We searched 12 crystals with the cubic perovskite structure for a crystal whose effective electron mass equals 0.46 mₑ to within 0.01 mₑ, calculating one candidate at a time with r2SCAN+D3(BJ) in VASP. Earlier calculations had given the band gap of every candidate. These values are collected in the following table.

| candidate | band gap (eV) |
|---|---|
| RbEuCl3 | 0.51 |
| CsPbF3 | 3.13 |
| RbSnCl3 | 0.78 |
| CsPbI3 | 1.65 |
| RbCdCl3 | 2.54 |
| CsSrF3 | 7.18 |
| SrSnO3 | 2.22 |
| CsCaF3 | 8.06 |
| RbPbCl3 | 2.35 |
| CsCdF3 | 4.10 |
| CsPbCl3 | 2.37 |
| CsPbBr3 | 1.96 |

Among crystals with the cubic perovskite structure, earlier results showed that the effective electron mass was mostly larger where the band gap was larger, and candidates were chosen accordingly. The first candidate was CsPbF3, for which the effective electron mass came out as 0.43 mₑ. The value was below the target. A crystal with a larger band gap, CsCdF3 at 4.10 eV, was calculated next and yielded 0.42 mₑ. The result for CsCdF3 moved away from the target, against the rule of thumb, so the band gap did not determine the outcome by itself. The search continued. As the last result was too low, the search moved to a larger band gap and took CsSrF3 (7.18 eV), giving 0.46 mₑ. This value agreed with the target of 0.46 mₑ within the tolerance, and the crystal was taken as the one sought.